**Among crystals of space group Pmm2: a crystal with a specified minimum direct gap**

The aim is to find, among 12 crystals of space group Pmm2, one with a minimum direct gap of 1.79 eV, to within 0.07 eV. The minimum direct gap is calculated with PBEsol in Quantum ESPRESSO 7.5, one candidate at a time.

Earlier calculations give the following volume per atom for each candidate.

| candidate | volume per atom (Å³) |
|---|---|
| Ti2AlAuO6 | 13.56 |
| Li2HfPbSe4 | 22.86 |
| AlGa5As3P3 | 21.38 |
| Zr2HfSiO8 | 10.49 |
| AlGa3P4 | 20.18 |
| LiZr2BiSe6 | 28.35 |
| Cs2TaNbO6 | 17.59 |
| Ti2GaTlS6 | 24.06 |
| Sr2TiSnO6 | 12.66 |
| Zn6Te2SeS3 | 22.41 |
| Sr2NbSbO6 | 15.96 |
| ZnCdSeS | 23.41 |

Earlier results for crystals of space group Pmm2 show that those with a larger volume per atom mostly have a smaller minimum direct gap, which guides the choice.

1. The search starts with Ti2AlAuO6, which gives 1.39 eV.
2. As the value is below the target, Zr2HfSiO8 is chosen next for its smaller volume per atom of 10.49 Å³. It yields 1.83 eV.

Target met: Zr2HfSiO8 gives 1.83 eV, after two runs in all.